Target lattice thermal conductivity at 300 K of CuScO2 (R-3m): search over the biaxial strain in the (10-10) plane

This search seeks the biaxial strain in the (10-10) plane for which the lattice thermal conductivity at 300 K of CuScO2 (R-3m) equals 24 W/(m K) within 1 W/(m K). All runs are PET-MAD-S 1.6 calculations in UPET. Only the settings 0, +1, +2 and +3 % are available for calculation.

At +3 %, the first run yields 19 W/(m K). At the starting setting, which lies at one end of the range, the value came out too low. All remaining candidates lie on one side of this setting. Of these, +2 % was run next. Its result is 21 W/(m K). The last step moved toward the target without reaching it. Going further, the run at +1 % gives 24 W/(m K). The deviation from 24 W/(m K) is within the tolerance. In total, the search took three runs.